Searching among crystals that contain zinc for a given minimum direct gap

Among 14 crystals that contain zinc, we seek one whose minimum direct gap is 3.256 eV, to within 0.080 eV. Each candidate is calculated in turn with r2SCAN, using GPAW. Each candidate's mean atomic mass is known already, and the table below lists it.

| candidate | mean atomic mass (u) |
|---|---|
| MgZr2ZnO6 (Cm) | 36.81 |
| Zn3Cd5Se4S4 (Cm) | 75.14 |
| LuZnCuAs2 (P3m1) | 90.75 |
| ZnInPTe (R3m) | 84.69 |
| Mg3Zn2Cd3Te8 (Pm) | 97.61 |
| Zn2Cd3HgTe6 (Cm) | 119.51 |
| ZnPb2O3 (C2/m) | 87.96 |
| Zn3SeS2 (R3) | 56.54 |
| ZnTeO4 (P2/c) | 42.83 |
| HfZnTl2S4 (C2/m) | 97.61 |
| ZnSn2PbO6 (R3) | 60.60 |
| Mg3Zn2Se2S3 (Cm) | 45.78 |
| Zn5SeS4 (Cm) | 53.41 |
| Zn3Te2Se (I-4m2) | 88.39 |

The choice is guided by a tendency seen in earlier results for crystals that contain zinc: a higher mean atomic mass mostly goes with a smaller minimum direct gap.

The search starts at Mg3Zn2Se2S3, whose calculated minimum direct gap is 2.965 eV. Too low a value calls for a lower mean atomic mass. The next candidate is MgZr2ZnO6, at 36.81 u, and it yields 3.273 eV. The calculation for MgZr2ZnO6 gives 3.273 eV, within the tolerance of the target, and the search is complete after two runs.